We used GPAW 26.7.0 with PBEsol to work out which thickness of a film with (100) faces gave Zr2Ti2NbN5 (C2/m) a density of states near the Fermi level of 0.519 states/eV per atom, allowing 0.010 states/eV per atom either way. Only the settings 4.5, 8.9, 13.4 and 17.9 Å are admissible for the calculations.

At 4.5 Å, the starting point, the calculation gave 0.652 states/eV per atom. That first run, at the outermost setting, gave a value that was too high. Nothing lay past it, so we went the other way to 13.4 Å, and the result was 0.467 states/eV per atom. Since 4.5 Å and 13.4 Å bracketed the target, we ran at 8.9 Å, in between, and got 0.514 states/eV per atom. That was within the tolerance, so we stopped there.